# Finding the thickness of a film with (0001) faces that gives MgSiO3 (R-3) a target band gap

For MgSiO3 (R-3), the goal is a band gap of 4.167 eV within 0.005 eV, and PBEsol+D3 calculations in GPAW are used to find the thickness of a film with (0001) faces that achieves it. The crystal structures used here had been relaxed beforehand with a different method, r2SCAN. Because the runs could be performed only at 4.6, 9.1, 13.7 and 18.3 Å, the search for the wanted value is restricted to these settings.

At 9.1 Å, the initial run gives 4.123 eV. The result lies below the target, and with only one run the direction is unknown, so a second run follows at 18.3 Å, giving 4.181 eV. Since the target falls between the values at 9.1 Å and 18.3 Å, we try 13.7 Å, which lies in between, and obtain 4.168 eV. The result falls within the tolerance, which ends the search after three runs.